## A screen of crystals that contain zinc for a chosen mean nearest-neighbour distance

Among 9 crystals that contain zinc, we looked for one with a mean nearest-neighbour distance of 2.64 Å, within 0.02 Å. The mean nearest-neighbour distance was calculated with LDA in GPAW, candidate by candidate. For each candidate, the mean atomic mass was known in advance. The table gives it.

| candidate | structure | mean atomic mass (u) |
|---|---|---|
| Sr3CaZn2N4 | Amm2 | 49.0 |
| Zn2TeSe | R3m | 84.3 |
| Zn3SeS2 | P3m1 | 56.5 |
| MgZnO2 | Cm | 30.4 |
| ZnCdPF | P-6m2 | 56.9 |
| MgZnS2 | R3m | 38.5 |
| ZnAl2Te4 | I-4 | 90.0 |
| ZnBeS2 | P3m1 | 34.6 |
| ZnCdTe2 | P3m1 | 108.2 |

The choice followed earlier results for crystals that contain zinc. In these, the mean nearest-neighbour distance was mostly larger where the mean atomic mass was higher.

1. ZnBeS2 was calculated first. The mean nearest-neighbour distance was 2.14 Å.
2. The value fell short, so we moved to a higher mean atomic mass. ZnAl2Te4, at 90.0 u, gave 2.61 Å.
3. The result was below the target. We chose ZnCdTe2, whose mean atomic mass was higher at 108.2 u. It gave 2.64 Å.

This crystal met the target of 2.64 Å. The search ended.